For ZrHfCu (I4mm), we search for the thickness of a film with (100) faces that gives a mean nearest-neighbour distance of 2.7461 Å within 0.0004 Å. The calculations use PET-MAD-S 1.6 in UPET 0.3.1. The available settings are 4.7, 6.3, 7.9 and 9.5 Å, and no others.

A first calculation at 4.7 Å gives 2.7406 Å.

A first result below the target at the outermost setting leaves only one direction open. The search therefore turns to 7.9 Å and finds 2.7458 Å.

With this value inside the tolerance, no further run is needed.